Finding the pressure that gives SrIBr (P4/nmm) a chosen density

The aim is to find the pressure at which SrIBr (P4/nmm) has a density of 4.323 g/cm³, within 0.010 g/cm³. The runs use PBE in VASP. Calculations are available only at 0, 0.5, 1 and 1.5 GPa.

The search starts at 0 GPa. This gives 4.162 g/cm³. So far the value was too low. The search moved to 0.5 GPa because pressure raises the density. This run gave 4.245 g/cm³. A straight line through the last two runs reaches the target at about 0.97 GPa. The nearest available setting is 1 GPa. It gives 4.322 g/cm³. The result lies within the tolerance. No further runs were needed.

The following table summarizes the runs. Their order is the order in which they were made.

\begin{tabular}{lr}
\hline
pressure (GPa) & density (g/cm³) \\
\hline
0 & 4.162 \\
0.5 & 4.245 \\
1 & 4.322 \\
\hline
\end{tabular}